# Matching a target mean nearest-neighbour distance among crystals of space group Pmm2

This search uses optB88-vdW in SIESTA to calculate the mean nearest-neighbour distance of 10 crystals of space group Pmm2, one at a time, until one comes to 2.80 Å within 0.01 Å. Each candidate's mean atomic mass is already available. Here they are.

| candidate | mean atomic mass (u) |
|---|---|
| AlCu6Ge | 60.11 |
| Ni2SCl2O | 39.39 |
| AlCu6Pb | 76.93 |
| Ga3InSbP3 | 67.33 |
| AlCu6Sn | 65.87 |
| CsGeI2Br | 107.85 |
| Ge4Se3S | 69.94 |
| W2Se3S | 106.11 |
| Zn4Se3S | 66.31 |
| CoAg2Au | 117.91 |

For crystals of space group Pmm2, earlier data suggest the mean atomic mass and the mean nearest-neighbour distance mostly rise together: a higher mean atomic mass usually means a larger mean nearest-neighbour distance. This steers the search.

1. The search opens with AlCu6Ge, and the result is 2.59 Å.
2. Too low, so the next pick has a higher mean atomic mass. That is Ge4Se3S, at 69.94 u, and it comes out at 2.54 Å.
3. Against the rule of thumb, Ge4Se3S took the result further from the target. Clearly mean atomic mass is not the whole story, and we continue. Since the value falls short, we turn to W2Se3S, with a higher mean atomic mass of 106.11 u. The result is 2.53 Å.
4. Here the rule of thumb fails: W2Se3S lands further from the target. Mean atomic mass is clearly only part of the picture. The search continues. Since the value falls short, we turn to CoAg2Au, with a higher mean atomic mass of 117.91 u. The result is 2.80 Å.

This is the crystal we were looking for, found after four runs.